The task was to find the biaxial strain in the (001) plane at which the density of GdC2 (I4/mmm) reached 7.06 g/cm³, within 0.03 g/cm³. This was determined with SevenNet-0 calculations in SevenNet 0.13.0. Only the settings -2.4, -1.2, 0, +1.2 and +2.4 % were available for runs.

The search started at 0 %, which gave 6.90 g/cm³. Because stretching a crystal usually lowers its density, and because the value so far was too low, the search continued with -1.2 %. This run gave 7.06 g/cm³. That value lay within the tolerance, and the search was closed.